Finding a crystal with a specified volume per atom among crystals of three elements

We ask which of 11 crystals of three elements has a volume per atom of 10.24 Å³, within 0.30 Å³. We compute the volume per atom for one candidate at a time with PBEsol+D3(BJ) in VASP.

For guidance, the known mean atomic mass of each candidate appears below.

```
candidate         structure  mean atomic mass (u)
CdSnTe2                R-3m                   122
BaTiO3                   P1                    47
CePd2P2              I4/mmm                    83
BPO4                    I-4                    18
PtSeS                  P3m1                   102
Cs3GaF6               Fm-3m                    58
BaZrO3     cubic perovskite                    55
KMgF3      cubic perovskite                    24
SrAuSi3                I4mm                    74
TlPt5P               P4/mmm                   173
WMo3Se8                Pmm2                    92
```

Among crystals of three elements, those with a higher mean atomic mass mostly have a larger volume per atom, according to earlier results. The search uses this trend. CdSnTe2 is calculated first. The result is 27.76 Å³. The result is too high. We therefore pick a crystal with a lower mean atomic mass: KMgF3, at 24 u. It gives 12.30 Å³. The value lies above the target, so we move to a lower mean atomic mass. BPO4 has 18 u and gives 10.36 Å³. The search is complete after three runs, as this crystal meets the target within the tolerance.